Using VASP 6.6.1 with PBEsol, we calculate the density of one candidate at a time until one of the 9 crystals that contain lanthanum comes within 0.100 g/cm³ of 6.340 g/cm³. Here are the candidates together with their known mean atomic mass.

```
candidate             mean atomic mass (u)
LaMnZn2 (P4/mmm)                     81.15
LaPd2Ge2 (I4/mmm)                    99.40
Li2La2Si2Pb (Cmc2_1)                 79.30
LaV2PbO5 (P4/mmm)                    58.67
LaFeO3 (Imma)                        48.55
NaLaTi2O6 (I-42m)                    35.36
LaCoAuGe2 (I-4m2)                   108.01
La4Mn3NiSi4 (Pmm2)                   74.29
SrLaTiFeO6 (F-43m)                   42.62
```

For crystals that contain lanthanum, earlier results give a useful rule: the mean atomic mass and the density mostly rise together, so a higher mean atomic mass points to a higher density. We let this guide the search.

We start with LaPd2Ge2. Its density is 8.710 g/cm³. The result is above the target, so the next candidate should have a lower mean atomic mass. We take LaV2PbO5, whose mean atomic mass is 58.67 u, and get 7.821 g/cm³. That is too high, so we turn to a crystal with a lower mean atomic mass: SrLaTiFeO6, with 42.62 u. It gives 6.352 g/cm³. This result agrees with 6.340 g/cm³ within the tolerance, and the search ends with this crystal after three runs.